# How the density of Al5Sb2As2P (Cm) depends on strain along [001] under uniaxial stress

At what strain along [001] under uniaxial stress does the density of Al5Sb2As2P (Cm) come to 3.69 g/cm³, to within 0.01 g/cm³? I looked for it with PBE, run in the unnamed code. At the moment the only settings I can compute are -2.4, -1.2, 0, +1.2 and +2.4 %.

At 0 %, the first result is 3.66 g/cm³.

Right now the value is too low. Since stretching a crystal usually lowers its density, I moved to −1.2 %. The value there is 3.69 g/cm³. That is close enough to the target of 3.69 g/cm³, and I stopped there.